Target for LiGa2Ir (Heusler): an in-plane stress of 2.7 GPa, within 0.2 GPa. I vary the biaxial strain in the (001) plane and calculate each setting with r2SCAN in VASP 6.6.1. My calculations are restricted to -3, -1.5, +1.5 and +3 %, so the answer has to come from those runs.

I start at -3 %, which gives -0.9 GPa. The last result is too low, and more stretching needs more tensile stress. I therefore chose -1.5 % as the next setting. Result: -0.6 GPa. Still short of the target in the same direction, so next is +1.5 %. Result: 0.9 GPa. Right direction, too small a step. Next run at +3 %: 2.7 GPa. +3 % meets the target: 2.7 GPa, after four runs.